Here the search runs over 11 crystals that contain sulfur. The aim is a band gap of 2.96 eV, within 0.08 eV, and each candidate is calculated separately with PBE0@PBE in GPAW. Before these calculations were made, the structures were relaxed with PBEsol, a different method.

What we know in advance is the mean atomic mass of each candidate, shown in the table below.

<table>
<tr><th>candidate</th><th>structure</th><th>mean atomic mass (u)</th></tr>
<tr><td>K2SI3Br3</td><td>R3m</td><td>81.19</td></tr>
<tr><td>Mg4TeSe2S</td><td>Pmm2</td><td>51.85</td></tr>
<tr><td>RuS2</td><td>Pa-3</td><td>55.06</td></tr>
<tr><td>Zn3HgS4</td><td>Pm</td><td>65.62</td></tr>
<tr><td>NaNbS2</td><td>P6_3/mmc</td><td>45.00</td></tr>
<tr><td>Pb3SeS2</td><td>I4/mmm</td><td>127.45</td></tr>
<tr><td>Zn4Te2SeS</td><td>Pm</td><td>78.47</td></tr>
<tr><td>Y2Tl2TeS3</td><td>Cm</td><td>101.29</td></tr>
<tr><td>GeSnS4</td><td>I-4</td><td>53.26</td></tr>
<tr><td>Cd2SeS</td><td>Cm</td><td>83.96</td></tr>
<tr><td>SrSO3</td><td>P2_1/m</td><td>33.54</td></tr>
</table>

Within crystals that contain sulfur, earlier results show a higher mean atomic mass mostly paired with a smaller band gap, and this is what guides the choice here. The search starts with Cd2SeS. Its band gap is 2.39 eV. The value falls short, so we pick Zn4Te2SeS, whose mean atomic mass is lower at 78.47 u. It yields 2.79 eV. Since the value is too low, the next candidate is Zn3HgS4, with a lower mean atomic mass of 65.62 u. Its result is 2.98 eV. The result meets the target of 2.96 eV within the tolerance, and this crystal is the one sought.